It is asked which of 12 crystals of space group R-3m has a transverse speed of sound of 3.33 km/s, within 0.10 km/s. The transverse speed of sound is calculated with PET-OMat-S in UPET 0.3.1 for one candidate at a time. From earlier calculations, the volume per atom is known for each of the candidates. The table below gives these values.

```
candidate  volume per atom (Å³)
In2SN                      17.5
HfTi2V2N5                   9.8
Y4InN5                     14.4
ZrNb4N5                    11.3
Hf7CN6                     11.8
TiAlC2                     10.0
YAlN2                      11.5
LaNdH6                     10.4
MgGeN2                      9.7
Al4CoNi                    15.2
CuPdO2                     11.4
Sr3Mn2O8                   14.2
```

The choice is guided by a trend seen in earlier results for crystals of space group R-3m: among them, a larger volume per atom mostly goes with a lower transverse speed of sound.

The search begins with TiAlC2, and its transverse speed of sound is found to be 4.70 km/s. To lower the result, a crystal with a larger volume per atom is required, and Sr3Mn2O8, with 14.2 Å³, is selected. It gives 2.68 km/s. This result is too low, so a crystal with a smaller volume per atom is taken next: YAlN2, with a volume per atom of 11.5 Å³. It gives 3.94 km/s. A crystal with a larger volume per atom is needed because the last value is too high. The choice falls on Hf7CN6 (volume per atom 11.8 Å³), which gives 3.26 km/s. The result lies within the tolerance of the target, so this is the crystal that was looked for, and the search is concluded after four runs.